We search 9 crystals that contain antimony for one with a Debye temperature of 212 K, within 3 K. Each candidate is calculated separately with PET-MAD-S 1.6+D3(BJ) in UPET 0.3.1. Known values of the mean atomic mass for the candidates:

| candidate | structure | mean atomic mass (u) |
|---|---|---|
| Al2In2SbAs2P | Pm | 73.3 |
| AlGaIn3Sb5 | Cm | 105.0 |
| Ga2In3Sb5 | Cm | 109.3 |
| Li2BiSbO6 | R3 | 44.1 |
| AlGa4Sb3AsP | Cm | 77.7 |
| AlGa4Sb5 | R3m | 91.5 |
| KSbS2 | R-3m | 56.2 |
| Al2In2SbAsP2 | Pmm2 | 67.8 |
| In4SbAsP2 | P-4m2 | 89.7 |

In crystals that contain antimony, a lower Debye temperature mostly goes with a higher mean atomic mass, according to earlier results. This guides the search.

1. First candidate: Li2BiSbO6, with 538 K.
2. Too high. Next is Ga2In3Sb5, whose mean atomic mass is higher, at 109.3 u. The result is 214 K.

That matches 212 K. The search ends after two runs.